Among 9 films that contain indium, we want one whose surface energy is 0.213 J/m², within 0.050 J/m². The surface energy is calculated for each candidate in turn, with PET-OMat-S in UPET.

Earlier calculations give the following mean nearest-neighbour distance for each candidate.

```
candidate           crystal structure    film  mean nearest-neighbour distance (Å)
Ga2In3Sb4As(11-20)                R3m   9.0 Å                                2.695
InNi3(10-10)                 P6_3/mmc   9.1 Å                                2.492
Sc2AlInN4(11-20)                 R-3m   7.9 Å                                2.083
AlGa2InP4(010)                     Cm   7.8 Å                                2.374
LiInTe2(110)                    I-42d  11.5 Å                                2.760
InSb(100)                       I-4m2  11.9 Å                                3.031
YSc2AlInN5(010)                  Imm2   6.9 Å                                2.196
GaIn2P3(010)                     Imm2  18.2 Å                                2.455
AlGaIn2N4(010)                     Cm   8.4 Å                                1.952
```

For films that contain indium, earlier results point to a trend: as the mean nearest-neighbour distance goes up, the surface energy mostly goes down. So a larger mean nearest-neighbour distance suggests a lower surface energy, and we pick accordingly. Our first run is on YSc2AlInN5(010), which gives 0.841 J/m². Too high. Next is InNi3(10-10), whose mean nearest-neighbour distance is larger at 2.492 Å, and it gives 1.283 J/m². Against the rule of thumb, InNi3(10-10) ends up further from the target. Mean nearest-neighbour distance is only part of the picture, so the search goes on. Since the value is too high, we try InSb(100), which has a larger mean nearest-neighbour distance of 3.031 Å. Result: 0.243 J/m². So this is the one, and the search ends here.